The aim is to find, among 12 crystals of two elements, one with an elastic constant C11 of 186.0 GPa, within 20.0 GPa. We calculate the elastic constant C11 for one candidate at a time with r2SCAN+rVV10 in the unnamed code. The table below lists the mean nearest-neighbour distance of each candidate, as found in earlier calculations.

| candidate | mean nearest-neighbour distance (Å) |
|---|---|
| CoCl2 (R-3m) | 2.4279 |
| InNi (CsCl type) | 2.6854 |
| HgSe (zinc blende) | 2.6611 |
| Mg3Cd (Cu3Au type) | 3.1135 |
| AlN (P-6m2) | 1.8058 |
| VB2 (P6_3/mmc) | 1.8700 |
| BN (P-6m2) | 1.4435 |
| Mg3Sc (Cu3Au type) | 3.1808 |
| ZnO (zinc blende) | 1.9654 |
| ZrS2 (CdI2 type) | 2.5654 |
| LaPd5 (P6/mmm) | 2.7422 |
| FeIr3 (Cu3Au type) | 2.6861 |

Since earlier results for crystals of two elements show a larger mean nearest-neighbour distance mostly going with a lower elastic constant C11, the search follows that pattern when choosing candidates.

We start with AlN, which gives 439.4 GPa. That is too high, so next comes a crystal with a larger mean nearest-neighbour distance: ZrS2, at 2.5654 Å. It gives 142.9 GPa. A linear estimate from the last two results points to a mean nearest-neighbour distance of about 2.4550 Å. The closest remaining candidate is CoCl2, at 2.4279 Å, and it gives 82.5 GPa. Against the rule of thumb, CoCl2 moved the result away from the target. The mean nearest-neighbour distance clearly isn't the whole story, so the search goes on. Since that is too low, we pick ZnO, whose mean nearest-neighbour distance is smaller at 1.9654 Å. Its result is 178.7 GPa. That fits, so the search stops with this crystal.